Which of 9 antimony-doped crystals has a maximum gap near the Fermi level of 2.325 eV, within 0.070 eV? We calculate the maximum gap near the Fermi level for one candidate at a time with PBEsol in the unnamed plane-wave code.

From earlier calculations, we have the following values of distance to the site's neighbours for the candidates.

```
candidate    crystal structure                             defect  mean distance to neighbours (Å)
In2SeS                       –  Sb-doped, sheet, cell of 36 atoms                           2.8285
Si2GeO6                     C2         Sb-doped, cell of 36 atoms                           1.9689
Zn5Be2Se3S4                R3m         Sb-doped, cell of 42 atoms                           2.4676
BaTe                 rock salt         Sb-doped, cell of 32 atoms                           3.4828
MgCu2SiSe4              Pmn2_1         Sb-doped, cell of 32 atoms                           2.5704
TiNi4SiO8                F-43m         Sb-doped, cell of 28 atoms                           2.2390
MgCdSiSnO6                  R3         Sb-doped, cell of 40 atoms                           2.2982
Hf3TiO8                  P-43m         Sb-doped, cell of 48 atoms                           2.0240
CuCSN                      R3m         Sb-doped, cell of 32 atoms                           2.0765
```

Looking at earlier results for antimony-doped crystals, a larger distance to the site's neighbours usually comes with a smaller maximum gap near the Fermi level. The search makes use of this.

1. First up is Sb-doped MgCdSiSnO6, which gives 1.622 eV.
2. With the result below the target, we try Sb-doped Si2GeO6, whose distance to the site's neighbours of 1.9689 Å is smaller. Its result is 2.360 eV.

That settles it: this is the crystal the search set out to find.